Here 14 crystals that contain iodine are screened for an effective hole mass of 0.841 mₑ, within 0.030 mₑ. The effective hole mass of each candidate is computed separately with PBE in the unnamed code. The table below lists the minimum direct gap for each candidate. The values come from earlier calculations.

```
candidate            minimum direct gap (eV)
K2SnPbI6 (P4/mmm)                        0.8
Rb2Cd2I3Cl3 (P-4m2)                      0.9
SnAs2H5CI3 (Amm2)                        1.1
In2Ag2IBr2Cl (P4mm)                      1.8
Tl2Cd2I3Cl3 (P-4m2)                      1.5
Cs2RbGe3I9 (P-3m1)                       0.6
RbI (rock salt)                          3.8
In2Tl2IBr2Cl (P4mm)                      1.6
Cs2LiPb3I9 (P-3m1)                       1.5
PbP2H5CI3 (Amm2)                         1.3
Cs2Sn2I3Cl3 (P-4m2)                      0.8
CuAg3I4 (P-43m)                          1.1
Cs2RbPb3I9 (P-3m1)                       1.5
Cs2NaPb3I9 (P-3m1)                       1.5
```

Among crystals that contain iodine, a larger minimum direct gap mostly goes with a larger effective hole mass, as earlier results show. The search uses this to choose the next candidate.

The first calculation is for K2SnPbI6. It yields an effective hole mass of 0.090 mₑ. Being below the target, this calls for a candidate with a larger minimum direct gap. In2Tl2IBr2Cl, at 1.6 eV, gives 0.434 mₑ. Since the result is too low, In2Ag2IBr2Cl is chosen next for its larger minimum direct gap of 1.8 eV. It yields 0.805 mₑ. A result that is too low calls for a larger minimum direct gap. The candidate RbI has 3.8 eV. It yields 1.238 mₑ. The search closes here without a result. The rule that guided it, applied to the values obtained, calls for a minimum direct gap from 1.8 eV to 3.8 eV. No untried candidate lies in that range. Of the crystals computed, In2Ag2IBr2Cl came closest, with 0.805 mₑ.